**Screening crystals that contain magnesium by formation energy**

Among 14 crystals that contain magnesium, we want one whose formation energy is −1.38 eV/atom, within 0.10 eV/atom. The formation energy comes from PBE calculations in GPAW, one crystal at a time.

For each candidate, the mean nearest-neighbour distance is known from earlier work. Here are the values.

```
candidate          mean nearest-neighbour distance (Å)
MgZnTe2 (Cm)                                     2.709
MgZn5Cd2S8 (P3m1)                                2.390
MgS (P6_3mc)                                     2.463
MgZnTe2 (P3m1)                                   2.721
Mg2GaPt (F-43m)                                  2.783
MgO (Pm-3n)                                      1.992
MgAgSb (P4/nmm)                                  2.944
MgTi2PbO6 (I4mm)                                 1.940
Mg5Al3 (Amm2)                                    2.997
Mg3In3Si2 (Pm)                                   2.772
MgZn3Se4 (Cm)                                    2.493
Mg2In3Ag3 (P-6m2)                                2.992
CaMgTe4 (P2_1/c)                                 2.880
MgHgO2 (P3m1)                                    2.056
```

Among crystals that contain magnesium, the formation energy is mostly higher where the mean nearest-neighbour distance is larger. This is known from earlier results. We choose candidates with it in mind.

For MgO, the first candidate, the formation energy is −2.55 eV/atom.

The value is below the target. So the next crystal should have a larger mean nearest-neighbour distance. MgZn3Se4 has 2.493 Å, and it gives −0.84 eV/atom.

A linear estimate from the last two results gives a mean nearest-neighbour distance of about 2.335 Å. Among the crystals left, MgZn5Cd2S8 is nearest, at 2.390 Å. It gives −0.84 eV/atom.

This is too high. So we pick a crystal with a smaller mean nearest-neighbour distance: MgHgO2, with 2.056 Å. It gives −1.36 eV/atom.

This is the crystal we were looking for.